## Selection by transverse speed of sound among crystals that contain mercury

r2SCAN calculations in the unnamed plane-wave code, one candidate at a time, seek a transverse speed of sound of 1.58 km/s (within 0.02 km/s) among 12 crystals that contain mercury.

The table gives the mean atomic mass, already known, for every candidate.

| candidate | mean atomic mass (u) |
|---|---|
| TiCo2Hg (Heusler) | 91.58 |
| CdHg2S3 (P3m1) | 101.63 |
| Ca2CdHgS4 (P3m1) | 65.17 |
| Ga2HgTe4 (I-42m) | 121.49 |
| Mg2CdHg3O6 (C2/m) | 71.57 |
| MgHgTeSe (P3m1) | 107.87 |
| CdHg2Se3 (P3m1) | 125.08 |
| CaHgO2 (R-3m) | 68.17 |
| Cd2HgSe2S (P3m1) | 102.57 |
| CdHg2Te3 (P3m1) | 149.40 |
| BaMg2Hg3O6 (C2/m) | 73.64 |
| Au2HgSiTe4 (I-42m) | 141.63 |

Among crystals that contain mercury, those with a higher mean atomic mass have mostly had a lower transverse speed of sound in earlier results, and the choice of candidates follows this.

Starting with Au2HgSiTe4 gives 1.44 km/s.

Too low, hence a lower mean atomic mass. CdHg2Se3, at 125.08 u, gives 1.39 km/s.

The result for CdHg2Se3 goes the wrong way, showing that mean atomic mass is not all that counts. The search continues. To bring the value up, Cd2HgSe2S with a lower mean atomic mass (102.57 u) is calculated next: 1.57 km/s.

With the result inside the tolerance of the target, this crystal is the one sought. The search took three runs.